Which of the crystals that contain aluminium meets a target bulk modulus?

The aim is to identify, from 15 crystals that contain aluminium, a crystal whose bulk modulus equals 63 GPa with a tolerance of 5 GPa. Candidates are calculated one after another with PBE in the unnamed plane-wave code. The table below gives the mean nearest-neighbour distance of each candidate, taken from previous calculations.

```
candidate,structure,mean nearest-neighbour distance (Å)
Al2GaN3,P3m1,1.91
AlGaFe2,P4/mmm,2.50
Al2CuAg,P2/m,2.70
Al2SbAs,P-4m2,2.56
AlGaInAs3,P3m1,2.51
Y2Sc3AlN6,C2,2.18
Be2AlGa3O8,Pm,1.74
AlGaIn4N6,Cm,2.05
Al6Sb3AsP2,P31m,2.49
Al3BAs4,P-43m,2.28
Al4Ni3Pt,Pm,2.45
MnAlGaFeF10,Cm,1.88
YAlIn2N4,Cmmm,2.22
AlIn3Sb2P2,Cm,2.56
YAlGaN3,Cm,1.98
```

In the case of crystals that contain aluminium, earlier work shows that a larger mean nearest-neighbour distance is largely associated with a lower bulk modulus, and the search is steered accordingly.

The initial calculation, for MnAlGaFeF10, returns a bulk modulus of 91 GPa. With the value too high, a larger mean nearest-neighbour distance is sought, and AlGaIn4N6 (2.05 Å) is selected. It returns 138 GPa. Contrary to expectation, AlGaIn4N6 takes the result further from the target. The mean nearest-neighbour distance is thus not all that matters, and the search proceeds. Since the result lies above the target, the next candidate should have a larger mean nearest-neighbour distance. The choice is Al6Sb3AsP2 (2.49 Å), giving 60 GPa. As this matches the target within the tolerance, the crystal sought has been found and the search terminates.